For GdYN2 (P-6m2), which pressure brings the volume per atom to 16.0 Å³? We accept a result within 0.1 Å³. Calculations are done with PBEsol, using the unnamed code. Runs are possible only at 0, 5, 10 and 15 GPa.

We start at 0 GPa. The result is 17.1 Å³. The value so far is too high. Since pressure lowers the volume per atom, the next setting is 5 GPa. It gives 16.5 Å³. Draw a straight line through the last two points. It hits the target near 9.2 GPa. The next run is at 10 GPa and gives 16.0 Å³. Close enough. The search stops after three runs.

All runs so far are collected in the table below, in order.

```
pressure (GPa)  volume per atom (Å³)
0                               17.1
5                               16.5
10                              16.0
```